I tried to determine the biaxial strain in the (001) plane at which GaInP2 (P-4m2) reaches a volume per atom of 22.88 Å³, allowing a deviation of 0.05 Å³. All runs were done with PBEsol in Quantum ESPRESSO 7.5. Only -1.5, 0, +1.5 and +3 % could be used as settings in my runs.

I started at 0 % and got 22.58 Å³. Because stretching a crystal usually gives it more volume, and my value was too low, I tried +1.5 % next and obtained 22.91 Å³. Since this lies within the tolerance, I took it as the final result and stopped. Between the runs, the value should pass exactly 22.88 Å³ at about +1.36 %, according to an interpolation.